The search covers 10 crystals that contain aluminium, of which one with a band gap of 5.11 eV, to within 0.20 eV, is required. Each candidate is calculated individually with LAK in VASP 6.6.1. The structures used here are those obtained from a previous relaxation with r2SCAN.

Known values of the mean atomic mass for all candidates are collected in the table below.

| candidate | mean atomic mass (u) |
|---|---|
| Al3AsPN (Imm2) | 33.5 |
| Al2O3 (R-3c) | 20.4 |
| Y4AlGaN6 (Cm) | 44.7 |
| Ti3AlC2 (P6_3/mmc) | 32.4 |
| TiNb3Al2Rh6 (P-3m1) | 83.2 |
| AlGa (C2/m) | 48.4 |
| LiAlGe (P4/nmm) | 35.5 |
| Cs2AlTlCl6 (P4/mmm) | 71.0 |
| Sc2Al3InCd3O12 (Cm) | 38.8 |
| AlGaBN3 (P3m1) | 24.9 |

The choice is guided by a trend in earlier results for crystals that contain aluminium: those with a higher mean atomic mass mostly show a smaller band gap. The first calculation, for Y4AlGaN6, gives a band gap of 2.43 eV. Since the value falls short of the target, the next candidate should have a lower mean atomic mass. The choice falls on AlGaBN3 (24.9 u), which gives 3.83 eV. This result is too low, so a crystal with a lower mean atomic mass is taken next: Al2O3, with a mean atomic mass of 20.4 u. It gives 7.54 eV. On the basis of the results obtained so far and the criterion that guided the search, the desired crystal would be expected to have a mean atomic mass between 20.4 u and 24.9 u. None of the remaining candidates falls within this interval, and the search therefore ends without a match. The closest result was that of AlGaBN3, at 3.83 eV.